### A worked example: biaxial strain in the (001) plane and the strain normal to the plane of GaInSbAs (Pmm2)

Here we search for one setting. What biaxial strain in the (001) plane brings the strain normal to the plane of GaInSbAs (Pmm2) to 1.69 %? We accept any result within 0.20 %. The runs use UPET with PET-OMAD-S. The answer must come from the settings we can actually run. Those are -1.5, -0.75, +0.75 and +1.5 %, and only those.

We begin with a run at +0.75 %. It returns −0.81 %.
We are too low at the moment. Recall that a crystal that is stretched in a plane usually gets thinner across it. This points us to −0.75 %, which gives 0.84 %.
Draw a straight line through the last two runs. It reaches the target at about −1.52 %. The nearest available setting is −1.5 %. It gives 1.68 %.
That is within the tolerance, so the search ends.